### Determination of the thickness of a film with (10-10) faces that yields a prescribed mean nearest-neighbour distance in BP (wurtzite)

A sequence of runs with r2SCAN in VASP is carried out to identify the thickness of a film with (10-10) faces at which the mean nearest-neighbour distance of BP (wurtzite) equals 1.914 Å within 0.001 Å. The settings considered here are restricted to 8.3, 11, 13.8 and 16.5 Å.

At 8.3 Å, a value of 1.901 Å is obtained. The first calculation used the setting at one end of the range and gave a value below the target. The search was accordingly restricted to the remaining side, where 13.8 Å yielded 1.923 Å.

As 8.3 Å and 13.8 Å give values on either side of the target, the setting 11 Å between them is examined, yielding 1.914 Å. The target is thus reached within the tolerance, and the search was completed after three runs.